### Biaxial strain in the (010) plane needed for a chosen strain normal to the plane in B2AsN (C2/m)

Target: a strain normal to the plane of -0.67 % for B2AsN (C2/m), within 0.20 %. Setting: biaxial strain in the (010) plane. Method: PBEsol in VASP 6.6.1. For this, the options are -3, -1.5, +1.5 and +3 %, with nothing outside that list.

At -1.5 %, the first result is 0.77 %.

The current value is too high. It is known that a crystal that is stretched in a plane usually gets thinner across it, so +1.5 % is the sensible next setting. It gives -0.55 %.

This is close enough to -0.67 %, and the search ends.